The task is to find the strain along [11-20] under uniaxial stress that brings the volume per atom of VMoN2 (P-6m2) to 9.525 Å³, within 0.004 Å³. Each run uses PBE in VASP. Only the settings 0, +0.5, +1 and +1.5 % are available for this search.

Starting at 0 %, the calculation gives 9.438 Å³. The value so far is too low. Since stretching a crystal usually gives it more volume, the search moves to +0.5 %, which gives 9.467 Å³. By a linear estimate from the last two runs, the target lies at about +1.50 %. At the nearest setting, +1.5 %, the result is 9.525 Å³. This result is close enough to 9.525 Å³, and the search ends after three runs.